We seek the pressure at which WMo (Cmme) has a lattice parameter b of 4.450 Å. A deviation of 0.003 Å is accepted. The lattice parameter b is calculated with vdW-DF-cx, using SIESTA. Runs are possible at 0, 3, 6 and 12 GPa, and at no other setting.

The first run, at 12 GPa, gives 4.408 Å.

So far the result is too low. It is known that pressure usually shortens the lattice parameters. The search therefore moves to 6 GPa. The value there is 4.436 Å.

On a linear estimate, the target lies at about 3.0 GPa. The nearest setting we can use is 3 GPa. There the value is 4.451 Å.

This lies within the tolerance of the target, so the search ends.